**Matching a chosen ionisation energy among sheets that contain oxygen: a worked exercise**

Exercise: search 11 sheets that contain oxygen for an ionisation energy of 4.406 eV. The tolerance is 0.200 eV. We calculate one candidate at a time with LDA in SIESTA.

Earlier calculations provide one number per candidate, the mean nearest-neighbour distance. The table shows them.

<table>
<tr><th>candidate</th><th>form</th><th>mean nearest-neighbour distance (Å)</th></tr>
<tr><td>PbSeO3</td><td>2 layers</td><td>1.8813</td></tr>
<tr><td>SnO2</td><td>single layer</td><td>2.1068</td></tr>
<tr><td>MgO</td><td>single layer</td><td>1.9741</td></tr>
<tr><td>LiIO4</td><td>single layer</td><td>1.8539</td></tr>
<tr><td>Tl2O</td><td>single layer</td><td>2.5004</td></tr>
<tr><td>SnPb2O3</td><td>2 layers</td><td>2.2485</td></tr>
<tr><td>LiBrO4</td><td>single layer</td><td>1.7035</td></tr>
<tr><td>LiClO4</td><td>single layer</td><td>1.5494</td></tr>
<tr><td>CrBrO</td><td>single layer</td><td>2.1016</td></tr>
<tr><td>Bi2S2O</td><td>single layer</td><td>2.5062</td></tr>
<tr><td>SnO</td><td>2 layers</td><td>2.2303</td></tr>
</table>

Among sheets that contain oxygen, a larger mean nearest-neighbour distance mostly goes with a lower ionisation energy. This is known from earlier results. It helps us choose the next candidate.

We start with SnPb2O3. The calculation gives 4.007 eV. That value is too low. A smaller mean nearest-neighbour distance should help, so we try SnO2 (2.1068 Å). The result is 8.646 eV. A straight line through the last two results puts the target at a mean nearest-neighbour distance of about 2.2363 Å. Of the remaining crystals, SnO comes nearest, with 2.2303 Å. It gives 4.531 eV. That is close enough to 4.406 eV. This crystal is our answer.